Finding the pressure at which WAsI (P-6m2) reaches a target density of states at the Fermi level

The question is at which pressure the density of states at the Fermi level of WAsI (P-6m2) reaches 0.74 states/eV per atom, within 0.01 states/eV per atom. We answer it with LDA calculations in GPAW. The atoms sit where a prior PBE+D3(BJ) relaxation put them. Only 0, 1, 2 and 4 GPa are possible settings for a run here.

Run one, at 0 GPa: 0.79 states/eV per atom. The first run used an end of the available range and gave a value above the target. Only settings on one side remain, so 2 GPa is run next. It gives 0.74 states/eV per atom. This is close enough to 0.74 states/eV per atom, within the tolerance. The search ends after two runs.